**ZnGeO3 (Ibam): share of Ge replaced by Sn for a specified lattice parameter a**

For ZnGeO3 (Ibam), the share of Ge replaced by Sn giving a lattice parameter a of 10.3135 Å, within 0.0300 Å, is located through MACE-MPA-0 calculations in MACE. Permitted settings for the runs are 0, 25, 50, 75 and 100 %. Intermediate values are not available.

The first run, at 50 %, gives 10.0778 Å. The first value was too low. A run at 75 %, made to find the direction, gives 10.2949 Å. That meets the target within the tolerance. The search stops here after two runs.